Matching the density of GaIn5N6 (P3m1) to a goal through the biaxial strain in the (0001) plane

The question here is at which biaxial strain in the (0001) plane the density of GaIn5N6 (P3m1) reaches 6.691 g/cm³, within 0.030 g/cm³. We answer it with PBEsol calculations in VASP 6.6.1. The available settings are limited to -3, -1.5, 0, +1.5 and +3 %.

Starting at 0 %, the result is 6.798 g/cm³. Our current value is too high, and stretching a crystal usually lowers its density. The search therefore moves to +1.5 %, which gives 6.672 g/cm³. The result is close enough to the target, so we are done after two runs.